This section looks for the strain along [0001] under uniaxial stress at which TiSiC2 (R3m) has a uniaxial stress of -3.2 GPa. A deviation of 0.4 GPa is allowed. The calculations use PET-OMAD-S in UPET. The set of possible settings is -1.6, -0.8, +0.8 and +1.6 %, and no others can be run.

The search begins at -1.6 %. Here the result is -4.4 GPa.

So far the result is too low. Since more stretching needs more tensile stress, the next setting should be -0.8 %. The run with -0.8 % gives -2.2 GPa. No setting meets the target of -3.2 GPa. It falls between the results for -1.6 % and -0.8 %, which are neighbours. Both results miss the tolerance. The best choice is -0.8 %, which gives -2.2 GPa. Linear interpolation puts the target at about -1.16 %.